**Screening crystals that contain magnesium for a target formation energy**

Which of 12 crystals that contain magnesium reaches a formation energy of −1.0901 eV/atom, within 0.0700 eV/atom? r2SCAN calculations in the unnamed plane-wave code test one candidate at a time.

Earlier calculations give the volume per atom of each candidate:

```
candidate   structure  volume per atom (Å³)
Mg3Zn2O5         Immm                 9.467
MgZnSe2          P3m1                24.524
Ca2MgTeO6       Fm-3m                11.796
Mg3P2            Ia-3                21.654
Mg4Zn2CdO7       C2/m                10.043
Mg4CuO5          I4/m                 9.301
SrMgO2           Cmcm                13.942
MgGeBiN          P3m1                21.841
MgZn2Se3         P3m1                23.880
MgNb2S4          Pnnm                18.099
MgZnCd2Te4       Amm2                33.131
MgSnSe3           R-3                24.643
```

Among crystals that contain magnesium, those whose volume per atom is larger have mostly shown a higher formation energy in earlier results. The search uses this as a guide.

First candidate: SrMgO2, with a formation energy of −2.8646 eV/atom. Since the result falls short of the target, the next candidate is chosen with a larger volume per atom. This is MgZnSe2, with a volume per atom of 24.524 Å³, and its calculation yields −1.1379 eV/atom. The result for MgZnSe2, −1.1379 eV/atom, lies close enough to −1.0901 eV/atom. This took two runs.